Task: find the biaxial strain in the (0001) plane that brings the strain normal to the plane of GdYO2 (R3m) to 1.6 %. The result may deviate by 0.2 %. We compute with MACE-MPA-0 in MACE. The available settings are -2, -1, +1 and +2 %. No others can be used.

First run: at +1 %, the value is −0.8 %. The value so far is too low. We know that a crystal that is stretched in a plane usually gets thinner across it. The next setting is therefore −2 %. It gives 1.5 %. This is close enough. The search is complete after two runs.